Biaxial strain in the (110) plane and the maximum zone-centre phonon frequency without LO shift of Al2GaAs3 (I-4m2)

For Al2GaAs3 (I-4m2), the biaxial strain in the (110) plane is varied until the maximum zone-centre phonon frequency without LO shift reaches 384.4 cm⁻¹, within 0.4 cm⁻¹. Each value comes from LDA in VASP. Runs are restricted to 0, +1, +2 and +3 %, and no other settings can be requested.

Starting at 0 %, the result is 389.5 cm⁻¹. +2 % is tried next and gives 384.3 cm⁻¹. It was the only direction left, because the first run used an extreme setting and its value was too high.

This meets the target of 384.4 cm⁻¹ within tolerance, and the search ends after two runs in total. An interpolation between the runs puts the exact value of 384.4 cm⁻¹ at about +1.96 %.